The minimum direct gap of SnSeS (P3m1) should come to 1.704 eV (tolerance 0.020 eV). The biaxial strain in the (0001) plane is varied, and each setting is calculated with HSE06 in PySCF. Structures used here were first relaxed at the PBE+D3(BJ) level. We can set up runs at -1, -0.5, 0, +0.5 and +1 % and at no other setting.

Beginning with 0 %, the value comes out at 1.848 eV. With the value above target, the next run goes to −1 % to see the trend. It gives 2.024 eV. On a linear estimate the target lies at about +0.82 %. The closest setting that can be run is +1 %: 1.577 eV. The last two runs, joined by a straight line, put the target near +0.43 %. Next is +0.5 %, the nearest available, with 1.713 eV. This meets the target of 1.704 eV. Search ends.